## Reaching a target volume per atom in BaBiO3 (C2/m) by varying the strain along [001] under uniaxial stress

The question: at which strain along [001] under uniaxial stress does the volume per atom of BaBiO3 (C2/m) reach 16.49 Å³, within 0.01 Å³? Calculations with LDA in SIESTA answer it. Only the settings 0, +1.5, +3 and +4.5 % are open to us.

We begin at 0 %. The result is 16.33 Å³. So far the value is too low. We know that stretching a crystal usually gives it more volume. The search therefore moves to +3 %. The result is 16.49 Å³. At +3 % the result is 16.49 Å³, close enough to 16.49 Å³. We stop here, after two runs.